The question addressed is at which pressure the lattice parameter c of H4C8N (P-1) reaches 8.73 Å, within 0.02 Å. This is answered by HSE06+D3 calculations in VASP 6.6.1. Runs are possible at 0, 1, 2, 3 and 4 GPa and at no other settings.

A first run was made at 4 GPa, giving 8.68 Å. With the value so far being too low, the search is moved towards 3 GPa, because pressure usually shortens the lattice parameters. This run gives 8.74 Å. The target is met at 3 GPa, with 8.74 Å. In total, two runs were made.